At what biaxial strain in the (10-10) plane is the in-plane stress of ScB2 (P6/mmm) equal to -1.7 GPa, within 0.4 GPa? We answer with CHGNet 0.3.0 runs in the chgnet package. We may compute the crystal at -1.6, -0.8, +0.8 and +1.6 % and at no other setting.

Start at -1.6 %: the result is -4.1 GPa. Because more stretching needs more tensile stress, a result that is too low calls for +0.8 % next. It gives 2.7 GPa. The last two runs, joined by a straight line, meet the target at about -0.75 %. At -0.8 %, the nearest setting, the result is -1.8 GPa. Close enough to -1.7 GPa, within the tolerance. Done.